Among 16 crystals of three elements, the search is for one with a minimum direct gap of 1.00 eV within 0.10 eV, using PBEsol calculations in FLEUR, one candidate at a time. Structures used here come from an earlier relaxation with r2SCAN. The table below lists the mean atomic mass, already known, for each candidate.

| candidate | structure | mean atomic mass (u) |
|---|---|---|
| ZnBeS2 | R3m | 35 |
| BaSiO3 | cubic perovskite | 43 |
| Na2SnCl6 | Fm-3m | 42 |
| MgGeO3 | R-3 | 29 |
| MgSiO3 | Cmcm | 20 |
| NaLi2P | Heusler | 17 |
| Cd4SeS3 | P3m1 | 78 |
| Ag3SBr | Fmm2 | 87 |
| GaAgO2 | R-3m | 52 |
| TiRhAs | half-Heusler | 75 |
| K2SnCl6 | P2_1/c | 46 |
| MgBe2As2 | P-3m1 | 38 |
| LiGaO2 | I4_1/amd | 27 |
| ScAgO2 | R-3m | 46 |
| MgHfN2 | I4_1/amd | 58 |
| NbGaO4 | I-4m2 | 38 |

Among crystals of three elements, a higher mean atomic mass has mostly gone with a smaller minimum direct gap in earlier results. The choice of candidates follows this trend.

The search opens with BaSiO3, which gives 1.58 eV. With the result too high, GaAgO2 is chosen for its higher mean atomic mass of 52 u. It yields 1.79 eV. The result for GaAgO2 moved away from the target, against the rule of thumb, so the mean atomic mass is not all that counts. The search continues. With the result too high, TiRhAs is chosen for its higher mean atomic mass of 75 u. It yields 1.63 eV. Since the result is above the target, the next candidate has a higher mean atomic mass. The choice is Ag3SBr (87 u), which gives 1.01 eV. Thus the crystal being looked for is found after four runs.